The question to be answered is which of 14 crystals of space group R-3m has an electronic permittivity of 8.42, within 0.20. The electronic permittivity is calculated for one candidate at a time with PBEsol in the unnamed plane-wave code. Earlier calculations give the band gap of the candidates, which is tabulated below.

```
candidate,band gap (eV)
YSc2Ga2N5,0.891
NaYSe2,1.721
YAuO2,2.526
Ba3Ta2O8,4.517
Mg3ZnGe2O8,2.347
YAuS2,1.631
Cs4GeSnCl12,2.315
Ba3Nb2O8,4.553
Cs2O,0.929
Na2BrF,3.007
Ba3As2O8,4.317
Sr3Ta2O8,4.142
AlCuSe2,0.913
Sc2AlInN4,1.322
```

Earlier results for crystals of space group R-3m show a tendency for a larger band gap to go with a lower electronic permittivity, and this tendency guides the search.

The first candidate is Ba3Ta2O8, and its electronic permittivity is found to be 3.78. The value lies below the target. A candidate with a smaller band gap is therefore needed, and YAuS2, with 1.631 eV, is calculated, giving 6.42. This is too low, so a crystal with a smaller band gap is taken next: YSc2Ga2N5, whose band gap is 0.891 eV. It gives 9.42. The linear estimate from the last two results is a band gap of about 1.138 eV. Since Sc2AlInN4, at 1.322 eV, is the closest candidate remaining, it is calculated next, giving 8.50. The search is concluded here, as this crystal gives the required value.